### Setting the volume per atom of ZnSe (zinc blende) through the biaxial strain in the (110) plane

At which biaxial strain in the (110) plane does the volume per atom of ZnSe (zinc blende) reach 22.33 Å³, within 0.04 Å³? Answered by PBEsol calculations in GPAW. The settings are limited to 0, +1, +2 and +3 %.

Start at +3 %, giving 23.18 Å³. The result so far is too high, and stretching a crystal usually gives it more volume. +1 % is therefore next and gives 22.59 Å³. A straight line through the last two runs reaches the target near +0.1 %. The nearest available setting is 0 %, which gives 22.31 Å³. The target of 22.33 Å³ is met within tolerance, so the search stops here.